# Finding the biaxial strain in the (110) plane that gives NaCl (rock salt) the wanted band gap

At which biaxial strain in the (110) plane does the band gap of NaCl (rock salt) reach 6.10 eV, within 0.01 eV? We answer this with HSE06@PBE calculations in GPAW. We take the structures from an earlier relaxation with PBE. We can run the calculations only at -1.2, 0, +1.2 and +2.4 %.

The first run, at 0 %, gives 6.30 eV. This is too high, and one run does not show which way to go, so we try −1.2 % next. It gives 6.32 eV. We move away from the target, so the next run goes the other way, to +2.4 %, and yields 6.10 eV. That is within the tolerance, so no further runs are needed.